### Finding a crystal with a target Young's modulus among crystals of space group Cmmm

The task is to find, among 9 crystals of space group Cmmm, a crystal with a Young's modulus of 85.17 GPa within 10.00 GPa. We calculate one candidate after another with PET-MAD-S 1.6+D3(BJ), using UPET 0.3.1. The table below lists the volume per atom for each candidate, taken from earlier calculations.

```
candidate    volume per atom (Å³)
HfSiSn2O8                  10.947
SiGeSn2O8                  10.197
TiSnF8                     12.513
Rb2Ca2BrCl5                31.340
NbGaF8                     12.338
NaBiS2                     23.323
SiSn2PbO8                  11.269
TaBiF8                     13.197
K2Ca2BrCl5                 31.224
```

To choose the next candidate, I rely on earlier results for crystals of space group Cmmm: those with a larger volume per atom mostly have a lower Young's modulus. For the first candidate, SiSn2PbO8, we obtain 260.26 GPa. Because the result is too high, we move to a larger volume per atom and choose NaBiS2 (23.323 Å³). Its result is 71.53 GPa. Since the last value is too low, the next candidate is TaBiF8, with a smaller volume per atom of 13.197 Å³. We obtain 50.30 GPa. With TaBiF8, the result moves the wrong way, contrary to the rule of thumb. This shows that more than the volume per atom matters, so we keep searching. To raise the result, we look for a crystal with a smaller volume per atom. NbGaF8, at 12.338 Å³, gives 79.50 GPa. This matches 85.17 GPa within the tolerance, so the search ends here after four runs.